The aim is to identify, among 10 crystals that contain molybdenum, one whose longitudinal speed of sound equals 6.135 km/s within 0.100 km/s. Each candidate is calculated separately in the unnamed plane-wave code using PBEsol. The table below shows the mean nearest-neighbour distance of each candidate, as obtained in earlier calculations.

```
candidate  structure  mean nearest-neighbour distance (Å)
TiMoSi          Fmmm                                 2.53
NbMoGe4       P4/mmm                                 2.71
TaRhWMo        F-43m                                 2.72
W6Mo            C2/m                                 2.72
TiMoCN          P4mm                                 2.11
NbCo6Mo        P-6m2                                 2.45
AgMo3           Cmmm                                 2.69
RhMo3          Pm-3n                                 2.54
RhMo          P4/mmm                                 2.71
W3Mo5N8         C2/m                                 2.15
```

The search is guided by earlier results for crystals that contain molybdenum: in these, a larger mean nearest-neighbour distance is mostly accompanied by a lower longitudinal speed of sound.

For the first candidate, TaRhWMo, the calculation yields 5.053 km/s.

This lies below the target. With its smaller mean nearest-neighbour distance of 2.53 Å, TiMoSi is calculated next and gives 7.405 km/s.

A linear estimate from the two most recent results places the target near a mean nearest-neighbour distance of 2.63 Å. The closest remaining candidate is AgMo3 (2.69 Å), which yields 5.255 km/s.

With the value too low, RhMo3 is chosen next for its smaller mean nearest-neighbour distance of 2.54 Å. The calculation returns 6.280 km/s.

After four runs, the search is closed without a result. The rule used to select candidates, taken together with the values already computed, places the required mean nearest-neighbour distance between 2.54 Å and 2.69 Å. No untried candidate lies in this range. Of the crystals examined, RhMo3 came nearest, with 6.280 km/s.